# The formation energy of crystals of space group P3m1 that contain tellurium and the search for a target value

Among 10 crystals of space group P3m1 that contain tellurium, the one with a formation energy of -0.1645 eV/atom, within 0.0300 eV/atom, is sought. The formation energy is calculated for one candidate at a time, with r2SCAN+rVV10 in VASP. The mean nearest-neighbour distance of each candidate is known from earlier calculations. The values are listed below.

| candidate | mean nearest-neighbour distance (Å) |
|---|---|
| W2Mo2Te5Se3 | 2.63 |
| Zr2TeS3 | 2.64 |
| TaPt2Te3Se3 | 2.62 |
| Ta2Re2Te7Se | 2.72 |
| TiPt2Te3Se3 | 2.61 |
| W4TeSe5S2 | 2.52 |
| TaMoTeS3 | 2.49 |
| GeBi2Sb2Te7 | 3.03 |
| Mo2TeS3 | 2.46 |
| WMoTeSeS2 | 2.49 |

It has been found for crystals of space group P3m1 that contain tellurium that, where the mean nearest-neighbour distance is larger, the formation energy is mostly higher as well. This guides the search.

A first calculation is made for W4TeSe5S2. It gives -0.5986 eV/atom.

The value is too low. The next candidate, Ta2Re2Te7Se, has a larger mean nearest-neighbour distance (2.72 Å). For it, -0.1444 eV/atom is obtained.

The target of -0.1645 eV/atom is met by this crystal. The search stops here.